The task: among 13 crystals that contain cobalt, find one with a maximum zone-centre phonon frequency without LO shift of 206.6 cm⁻¹, within 8.0 cm⁻¹. Each candidate takes a MACE-MPA-0 calculation in MACE, run one after another. We already have the mean atomic mass for all of them, as listed below.

```
candidate	mean atomic mass (u)
Co5Ru3Si8 (Cm)	51
BeCoNiGe (F-43m)	50
FeCo3 (C2/c)	58
Co3Ni (I4/mmm)	59
TaCo2Sn (Heusler)	104
VCoN2 (R-3m)	34
Co3Pt2 (C2/m)	113
KMg9Co2 (P6/mmm)	31
CoIrSi4 (P4/mmm)	61
Ti2CoWSi4 (Pm)	56
Al2CoNi (P3m1)	43
CoRuMo2 (P4/mmm)	88
CoAg (WC type)	83
```

Earlier results show a rule for crystals that contain cobalt: if the mean atomic mass is higher, the maximum zone-centre phonon frequency without LO shift is mostly lower. The choice follows this rule. Candidate one is CoIrSi4, and its maximum zone-centre phonon frequency without LO shift is 356.5 cm⁻¹. That is too high, so the next crystal should have a higher mean atomic mass: TaCo2Sn, with 104 u. It gives 206.6 cm⁻¹. This is the crystal we were looking for.